Finding the biaxial strain in the (0001) plane that gives ZnSe (wurtzite) a target density

The goal is the biaxial strain in the (0001) plane that brings the density of ZnSe (wurtzite) to 5.390 g/cm³, within 0.010 g/cm³. We calculate with Stillinger-Weber in LAMMPS. Runs exist only at the following settings: -2, -1, 0, +1 and +2 %.

The first run, at 0 %, gives 5.263 g/cm³.
The value so far is too low. Since stretching a crystal usually lowers its density, the search moves to -1 %, which gives 5.326 g/cm³.
From a linear estimate through the last two points, the target lies near -2.0 %. We take -2 %, the nearest setting, and get 5.390 g/cm³.
The result is close enough to the target, and no further run is needed.

Here, in chronological order, are all the runs covered above.

| strain (%) | density (g/cm³) |
|---|---|
| 0 | 5.263 |
| -1 | 5.326 |
| -2 | 5.390 |